The search concerns In5Sb2P3 (Cm) and asks which share of In replaced by Al brings its lattice parameter b to 4.29 Å, within 0.02 Å. The answer is obtained from PBE calculations in SIESTA. Calculations are available only at 0, 40, 60, 80 and 100 %.

The search begins at 0 %, where the result is 4.43 Å. A value that is too high at the very edge of the range leaves only one direction open. Accordingly, 60 % is tried next, with a result of 4.24 Å.

On a linear estimate from the last two points, the target would be met at about 44 %. A run at 40 %, the nearest setting available, gives 4.29 Å. The result meets the target of 4.29 Å within the tolerance, so the search stops after three runs.